This memo describes a search for the biaxial strain in the (001) plane at which ZrS3 (P2_1/m) has a strain normal to the plane of 0.6 %, within 0.1 %. Each run is a calculation with r2SCAN+D3(BJ) in the unnamed plane-wave code. Only the settings -2, -1, +1 and +2 % can be used for the calculations.

The first run, at +2 %, gives −1.2 %.

With the result too low, the choice of the next setting follows from the fact that a crystal that is stretched in a plane usually gets thinner across it. Running +1 % gives −0.6 %.

A linear estimate from the last two runs puts the target at about −1.0 %. We run the nearest available setting, −1 %, and get 0.6 %.

At −1 %, the result is 0.6 %, which meets the target. The search took three runs.